The pressure at which Si5Ge2C3 (Imm2) reaches the wanted density

I looked for the pressure at which Si5Ge2C3 (Imm2) has a density of 3.759 g/cm³, within 0.008 g/cm³. The runs used PET-MAD-S 1.6 in UPET. We can only run it at 0, 1.5, 3 and 6 GPa.

The starting point was 0 GPa, which gave 3.669 g/cm³. We are too low at this point. It is known that pressure raises the density. That points to 1.5 GPa, which gives 3.713 g/cm³. Drawing a straight line through the last two points gives about 3.1 GPa. The closest I could run was 3 GPa, which gave 3.755 g/cm³. This lies within the tolerance of the target. The search took three runs.